Required share of S replaced by Se for a target mean nearest-neighbour distance in Cu2AuAsS4 (P-42m)

Task: find the share of S replaced by Se at which the mean nearest-neighbour distance of Cu2AuAsS4 (P-42m) reaches 2.334 Å, within 0.003 Å. Calculations use PBE in VASP 6.6.1. Results can be obtained only for 0, 25, 50, 75 and 100 %.

The first run is at 25 %. It gives 2.343 Å. The value is above target. To find the direction, we run at 0 %. Result: 2.336 Å. The result is close enough to 2.334 Å. The search ends here, after two runs.